Target volume per atom for Ir (fcc): search over pressure

Task: find the pressure at which the volume per atom of Ir (fcc) reaches 14.34 Å³, within 0.02 Å³. Each run calculates the volume per atom with PBE in SIESTA. Each run must use one of the following settings: 0, 4, 8 and 12 GPa.

At 0 GPa, the first calculation gives 14.50 Å³. So far the value is too high. Given that pressure lowers the volume per atom, 4 GPa is run next and produces 14.33 Å³. This is within the tolerance, so the search ends.